## Searching crystals that contain boron for a target formation energy

Using GPAW 26.7.0 with rSCAN, we go through 10 crystals that contain boron, one at a time, to find a formation energy of -0.180 eV/atom within 0.030 eV/atom. We already have the mean atomic mass for all candidates, as listed below.

| candidate | structure | mean atomic mass (u) |
|---|---|---|
| CuBS2 | I-42d | 34.6 |
| YB6 | Pm-3m | 22.0 |
| InBSbP | P3m1 | 69.6 |
| SrAl2B2S7 | R32 | 32.3 |
| AlBPN | P3m1 | 20.7 |
| CuBSeS | I2_12_12_1 | 46.3 |
| InBPN | P3m1 | 42.7 |
| AlBSbP | P3m1 | 47.6 |
| ReB2 | P6_3/mmc | 69.3 |
| CuBSe2 | I-42d | 58.1 |

In earlier results for crystals that contain boron, mean atomic mass and formation energy mostly rise together: a higher mean atomic mass tends to mean a higher formation energy.

We start with AlBPN, whose formation energy comes out as -0.881 eV/atom. We need to go up, so we try a higher mean atomic mass: CuBSe2 at 58.1 u, which gives -0.183 eV/atom. That matches the target of -0.180 eV/atom, so this is the crystal we were looking for, found after two runs.